# Which of the crystals that contain gadolinium has the volume per atom we want

Which of 14 crystals that contain gadolinium has a volume per atom of 15.2 Å³, to within 0.4 Å³? To find out, the volume per atom is calculated for one candidate at a time with MACE-MPA-0 in MACE.

What we do know beforehand is the mean atomic mass of every candidate, as follows.

| candidate | mean atomic mass (u) |
|---|---|
| LaGdV2O8 (I-4m2) | 44 |
| GdTiO3 (cubic perovskite) | 51 |
| NaGdGa6 (P4/mmm) | 75 |
| CaGdCuO4 (I4mm) | 46 |
| GdBi2ClO4 (P4/mmm) | 84 |
| GdCuSn (P6_3mc) | 113 |
| GdS (rock salt) | 95 |
| GdCoNi4 (Cmmm) | 75 |
| GdGa3O6 (Cm) | 46 |
| GdMgGa (P-62m) | 84 |
| GdAuSn (half-Heusler) | 158 |
| LaGd3O6 (Pm) | 71 |
| Gd2SbO2 (I4/mmm) | 94 |
| Gd2SeO2 (P-3m1) | 85 |

Previous results for crystals that contain gadolinium suggest a useful rule: where the mean atomic mass is higher, the volume per atom is mostly larger too. The search makes use of this.

First up is GdAuSn: its volume per atom comes out at 26.1 Å³.

That is too high, so the next candidate should have a lower mean atomic mass: Gd2SeO2, with 85 u. It gives 18.2 Å³.

A straight line through the last two results puts the target at a mean atomic mass of about 57 u. The nearest of the remaining candidates is GdTiO3, at 51 u, and it gives 12.0 Å³.

A straight line through the last two points suggests a mean atomic mass near 69 u. Of those left, LaGd3O6 (71 u) comes closest, and yields 15.0 Å³.

That settles it: this is the crystal that meets the target of 15.2 Å³.